Looking among 11 films with (010) faces for an ionisation energy of 4.4 eV within 0.2 eV. Ionisation energy is calculated for one candidate at a time, with BLYP in SIESTA 5.4.2. Geometries come from an earlier relaxation with PBEsol.

Each candidate already has a calculated band gap, listed below.

\begin{tabular}{lrrr}
\hline
candidate & crystal structure & film & band gap (eV) \\
\hline
ZrHfO4(010) & Pmmn & 7.1 Å & 3.48 \\
GeSnO4(010) & Cmmm & 13.1 Å & 0.85 \\
Ga3SbAs2(010) & Cc & 10.7 Å & 0.83 \\
YTaO4(010) & P2/c & 16.3 Å & 4.09 \\
TaNO(010) & P2\_1/c & 7.5 Å & 0.74 \\
Na2MnCl4(010) & Pbam & 5.9 Å & 1.75 \\
ScAlN2(010) & C2/m & 4.5 Å & 0.39 \\
ZrTiPb2O6(010) & Amm2 & 4.0 Å & 1.18 \\
Ta2WMoN4(010) & Cm & 6.1 Å & 0.18 \\
Sc3AlN4(010) & C2/m & 7.7 Å & 0.60 \\
Sc2AlInN4(010) & Cm & 7.8 Å & 0.49 \\
\hline
\end{tabular}

In earlier results for films with (010) faces, the ionisation energy is mostly higher when the band gap is larger. This is used to pick candidates.

Start with ScAlN2(010). Its ionisation energy is 3.3 eV. That is too low, so the next candidate has a larger band gap: ZrTiPb2O6(010), with 1.18 eV. It gives 4.5 eV. This crystal lies within tolerance of the target, and the search is complete.